A crystal with the wanted maximum zone-centre phonon frequency without LO shift among crystals of space group Imm2

The target was a maximum zone-centre phonon frequency without LO shift of 589 cm⁻¹, within 20 cm⁻¹. The candidates were 10 crystals of space group Imm2. I calculated one at a time, with PBEsol in the unnamed code. Below is what earlier calculations give for the mean nearest-neighbour distance of each candidate.

```
candidate  mean nearest-neighbour distance (Å)
Ga2AsN3                                 1.9659
TaNbSb2                                 2.7718
Zn3Hg2Se5                               2.4820
In2BAs3                                 2.2720
LaSc3InN5                               2.2299
AlIn2SbP2                               2.5263
Cu2SnO3                                 1.9723
Ga2InN3                                 1.9764
Sc3GaInN5                               2.1845
Al5AsP3N                                2.2561
```

The choice follows a trend seen for crystals of space group Imm2: where the mean nearest-neighbour distance is larger, the maximum zone-centre phonon frequency without LO shift is mostly lower.

The first candidate was Sc3GaInN5. Its maximum zone-centre phonon frequency without LO shift came out at 642 cm⁻¹.

That is too high, so I picked a crystal with a larger mean nearest-neighbour distance: In2BAs3, at 2.2720 Å. It gave 599 cm⁻¹.

That matches 589 cm⁻¹ within the tolerance. This is the one. It took two runs.